For LiCl (rock salt), the share of Cl replaced by I is sought at which the lattice parameter a equals 5.27 Å within a tolerance of 0.04 Å. The lattice parameter a is calculated with SevenNet-0 using SevenNet. Calculations are available only at 0, 12.5, 50, 87.5 and 100 %.

At 100 %, the starting point, the calculation gives 6.02 Å. A value that is too high at the very edge of the range leaves only one direction open. Accordingly, 50 % is tried next, with a result of 5.67 Å. The change was in the right direction, though insufficient. Continuing further, a run at 12.5 % gives 5.25 Å. This satisfies the tolerance. The search therefore ends, having required three runs in total.